# The biaxial strain in the (100) plane required for a given mean nearest-neighbour distance of Pt5RuSiGe2 (Pm)

The mean nearest-neighbour distance of Pt5RuSiGe2 (Pm) depends on the biaxial strain in the (100) plane. The setting at which it reaches 2.4371 Å, within 0.0010 Å, is located here by calculations with PBE in Quantum ESPRESSO. Calculations can be performed only at the following settings: -2, -1, 0, +1 and +2 %.

The initial run is made at +1 %. It gives 2.4411 Å. The value obtained so far is too high. Since stretching a crystal usually moves its atoms apart, the next run is made at 0 %, which gives 2.4403 Å. Proceeding further in the same direction, the next run is made at -1 %. It gives 2.4351 Å. The search ends without a setting that satisfies the tolerance. The closest result, 2.4351 Å, belongs to -1 %. The target of 2.4371 Å lies between the results for -1 % and 0 %, and a straight line between them meets it at about -0.6 %.